The aim is to identify which of 13 crystals that contain iron has a density of 7.976 g/cm³ within 0.400 g/cm³. Candidates are calculated one after another with SevenNet-l3i5 in SevenNet. The following table gives the known mean atomic mass of every candidate.

| candidate | structure | mean atomic mass (u) |
|---|---|---|
| Fe2AsBr | P-6m2 | 66.63 |
| La3FeO6 | P3m1 | 56.86 |
| FeNi3Pt4 | P-4m2 | 126.53 |
| FeNiPt2 | P2/m | 126.17 |
| Fe3SnPb | R-3m | 98.69 |
| FeCo | Cmmm | 57.39 |
| Fe2SiP | Pmc2_1 | 42.69 |
| Cr3Fe3Ge2 | Amm2 | 58.60 |
| LiMg14FeO16 | P4/mmm | 20.59 |
| Fe2CoNi2 | P4/m | 57.60 |
| GeFe2O4 | spinel | 35.47 |
| FeCoNi | Pmm2 | 57.82 |
| FeSb | Cmcm | 88.80 |

In earlier results for crystals that contain iron, the density is mostly higher when the mean atomic mass is higher. The selection of candidates is based on this.

1. The first candidate is GeFe2O4, for which a density of 5.311 g/cm³ is obtained.
2. The last result falls short of the target. A candidate with a higher mean atomic mass is therefore calculated: Cr3Fe3Ge2 (58.60 u), which yields 8.133 g/cm³.

This crystal is therefore accepted as the one looked for, and the search is concluded.